### Finding the thickness of a film with (101) faces for a target density of states near the Fermi level in Ti2Pd (I4/mmm)

We look for the thickness of a film with (101) faces at which Ti2Pd (I4/mmm) has a density of states near the Fermi level of 0.85 states/eV per atom. A deviation of up to 0.02 states/eV per atom is accepted. The calculations use r2SCAN+SOC in the unnamed plane-wave code. The geometries come from an earlier relaxation with r2SCAN, a separate method. Calculations are available only at 5.9, 8.8, 11.8 and 14.7 Å.

The first run is at 5.9 Å. It gives 1.20 states/eV per atom.

With the starting setting at the edge of what is available and its result above the target, the search can only proceed in one direction. It moves to 11.8 Å, where the calculation returns 0.93 states/eV per atom.

The last step helped but did not go far enough. The next run, at 14.7 Å, goes further. It gives 0.86 states/eV per atom.

This value is close enough to 0.85 states/eV per atom. The search ends after three runs.